Adjustment of strain along [1-100] under uniaxial stress toward a set volume per atom for AlN (wurtzite)

At which strain along [1-100] under uniaxial stress does the volume per atom of AlN (wurtzite) come to 10.45 Å³, within 0.01 Å³? This was answered with r2SCAN calculations in VASP 6.6.1. Runs were possible only at -1.2, 0, +1.2 and +2.4 %.

At +2.4 %, the first run gave 10.51 Å³.

It is known that stretching a crystal usually gives it more volume. Because the current value was too high, +1.2 % was chosen next. It gave 10.45 Å³.

That met the target of 10.45 Å³ within the tolerance, which closed the search.